# Ti2TaNbCo8 (R3m): finding the pressure that gives a target density

The question addressed by these PET-OMat-S calculations in UPET 0.3.1 is at which pressure the density of Ti2TaNbCo8 (R3m) equals 9.59 g/cm³, within a tolerance of 0.02 g/cm³. Only the settings 0, 2.5, 5 and 7.5 GPa were available for the runs.

The first run, at 0 GPa, gives 9.36 g/cm³. At this point the result is too low. It is known that pressure raises the density. This points the search toward 2.5 GPa, where the value is 9.47 g/cm³. A linear estimate from the last two results places the target near 5.2 GPa, so the next run is at 5 GPa, the closest available setting. It yields 9.59 g/cm³. That value is close enough to the target of 9.59 g/cm³, and no further runs are needed.